# Search over biaxial strain in the (001) plane for a target minimum direct gap in CaF2 (rutile)

This search aimed to find the biaxial strain in the (001) plane that brings the minimum direct gap of CaF2 (rutile) to 10.308 eV, within 0.004 eV. All runs used G0W0@PBEsol in VASP 6.6.1. We did not relax the structures again. They had been relaxed earlier with PBE. Only the settings 0, +1.2, +2.4 and +3.6 % were available for the runs.

The first run, at 0 %, gave 10.322 eV.

After the first run at the end of the range gave too high a value, the only settings left were on one side of it. We ran +1.2 % next. The result was 10.305 eV. With that, the target was met and the search was closed.